# Screening crystals of two elements for a target formation energy

This search aims to find which of 13 crystals of two elements reaches a formation energy of -2.5203 eV/atom, to within 0.0600 eV/atom. The calculations use SevenNet-l3i5 in SevenNet 0.13.0, one crystal after another.

Earlier calculations already provide the mean nearest-neighbour distance of each candidate, listed in the table below.

| candidate | structure | mean nearest-neighbour distance (Å) |
|---|---|---|
| ZrS2 | Pnma | 2.64 |
| Ti3Co5 | Im-3m | 2.52 |
| LiPt | CsCl type | 2.54 |
| TcO2 | P2_1/c | 1.98 |
| CuF | zinc blende | 2.09 |
| Mn3Ge | P6_3/mmc | 2.53 |
| WSi | CsCl type | 2.65 |
| Nb2O5 | Cmmm | 1.96 |
| ZrH | P4_2/mmc | 2.05 |
| TiPd7 | Fm-3m | 2.79 |
| MnAg3 | Cu3Au type | 2.90 |
| Al2Co | Cmmm | 2.49 |
| La3Mg | Cu3Au type | 3.63 |

In earlier calculations on crystals of two elements, a larger mean nearest-neighbour distance has mostly been accompanied by a higher formation energy, which gives the search a sensible direction. To start with, TiPd7 is calculated and gives -0.3283 eV/atom. Being too high, the result points towards a smaller mean nearest-neighbour distance, so Nb2O5 is tried next. Its mean nearest-neighbour distance is 1.96 Å, and it yields -2.5106 eV/atom. This result is close enough to the target of -2.5203 eV/atom, which makes this crystal the one sought.